# Looking among crystals of two elements for a set density

Of 10 crystals of two elements, one is sought whose density is 8.12 g/cm³, within 0.20 g/cm³. Runs use PBE in VASP, one candidate after another.

Each candidate's mean atomic mass is known beforehand. The values are as follows.

```
candidate,structure,mean atomic mass (u)
SiP5,R-3m,30
ErBe,NiAs type,88
In4O,P4/mmm,95
Ho4S,R-3m,138
Ge2N,P6/mmm,53
Sn2S,antifluorite,90
B3F2,P6_3/mmc,14
MoTe2,P-1,117
SnCl3,ReO3 type,56
BeMo,P6_3mc,52
```

Earlier results for crystals of two elements show that those with a higher mean atomic mass mostly have a higher density. This guides the choice here, though the rule is drawn from crystals of two elements only.

First candidate: B3F2. It gives 2.55 g/cm³. Below the target, so the search moves to a higher mean atomic mass. Ho4S, with 138 u, gives 8.22 g/cm³. This crystal is the one sought. The search is complete after two runs.